The mean nearest-neighbour distance of Zr2HfTiN4 (C2/m) was to be brought to 2.219 Å, within 0.001 Å, by choice of the strain along [001] under uniaxial stress. The runs used r2SCAN in VASP 6.6.1. Runs were possible only at the following settings: -1, 0, +1 and +2 %.

The first run, at +2 %, gave 2.221 Å.
The result up to this point was too high, and stretching a crystal usually moves its atoms apart. The search therefore went on with 0 %, which gave 2.216 Å.
From the last two runs, a linear estimate pointed to about +1.2 %. At +1 %, the nearest setting available, the result was 2.219 Å.
The result fell within the tolerance, and no further runs were needed.

A record of all runs, in the order in which they were performed, is given below.

```
strain (%)	mean nearest-neighbour distance (Å)
2	2.221
0	2.216
1	2.219
```